We search 10 crystals of space group Pm for one with a minimum optical phonon frequency of 71.83 cm⁻¹ to within 3.00 cm⁻¹, computing each candidate in turn with r2SCAN in the unnamed plane-wave code.

For each candidate, the mean nearest-neighbour distance is known from earlier calculations and is listed below.

```
candidate,mean nearest-neighbour distance (Å)
HfSi7C8,1.89
Zn3CdSO3,2.03
Si7SnC8,1.89
Al3Ga2InSb6,2.67
Al4SeS3,2.32
Si5GeN8,1.74
Al3Ga2InP6,2.37
Al3Ga2InN6,1.91
Ga2AsP,2.39
Al3Ga2InAs6,2.46
```

Guided by earlier results for crystals of space group Pm, in which the minimum optical phonon frequency is mostly lower where the mean nearest-neighbour distance is larger, the search proceeds accordingly.

We start with Ga2AsP, which gives 63.34 cm⁻¹. Too low: the next candidate needs a smaller mean nearest-neighbour distance. Al4SeS3, at 2.32 Å, yields 73.01 cm⁻¹. This crystal meets the target of 71.83 cm⁻¹ within the tolerance, so the search stops here.